Finding the share of La replaced by Pb at which LaTe (rock salt) reaches a target bulk modulus

To find the share of La replaced by Pb that brings the bulk modulus of LaTe (rock salt) to 53.8 GPa (tolerance 1.0 GPa), we ran a series of PBEsol calculations in VASP 6.6.1. Only the settings 0, 25, 50, 75 and 100 % are accessible in the present set of runs.

The first run, at 50 %, gives 50.7 GPa.

To establish a direction after this too-low value, we calculated at 0 %, obtaining 62.5 GPa.

Between 0 % and 50 % the result crosses the target. At 25 %, the next run gives 55.9 GPa.

The search ended without a match. Although the target of 53.8 GPa falls between the results for 25 % and 50 %, which are adjacent settings, both lie outside the tolerance. Of the two, 25 % comes closest (55.9 GPa). A straight line between them reaches the target at roughly 35 %.